Among 12 crystals with the antifluorite structure, a crystal with a minimum optical phonon frequency of 167 cm⁻¹ is sought, within a tolerance of 6 cm⁻¹. Each candidate is calculated in turn, with PBEsol in GPAW.

From previous calculations, the following values of the mean nearest-neighbour distance are known for the candidates.

```
candidate	mean nearest-neighbour distance (Å)
K2Se	3.287
Mg2Sb	2.959
Ga2Au	2.645
Na2S	2.815
Cd2C	2.497
Hg2Sn	2.984
Na2Se	2.933
Al2Cu	2.485
Na2Te	3.137
Ti2Ni	2.498
Rb2Se	3.441
V2Co	2.378
```

Among crystals with the antifluorite structure, a larger mean nearest-neighbour distance has in earlier results mostly gone with a lower minimum optical phonon frequency, and the selection is made accordingly.

Starting with Na2S, the result was 190 cm⁻¹. Too high. Following the rule of thumb, Mg2Sb was chosen next for its larger mean nearest-neighbour distance of 2.959 Å, and it gave 169 cm⁻¹. The result matches the target of 167 cm⁻¹, so this is the crystal that was looked for. The search took two runs.